### Memo: biaxial strain in the (001) plane needed to reach a target density for PbTiO3 (P4mm)

To find the biaxial strain in the (001) plane that brings the density of PbTiO3 (P4mm) to 7.625 g/cm³ (within 0.008 g/cm³), a series of PET-MAD-S 1.6 calculations was run in UPET 0.3.1. Runs are available only at -2.4, -1.6, -0.8 and 0 %.

A first calculation at 0 % returns 7.699 g/cm³. The first run used the setting at one end of the range, and its value came out too high. Only settings on one side remain, so -0.8 % is next. It gives 7.620 g/cm³. Since this is within tolerance, the search ends after two runs. Between the runs, interpolation puts exactly 7.625 g/cm³ at about -0.749 %.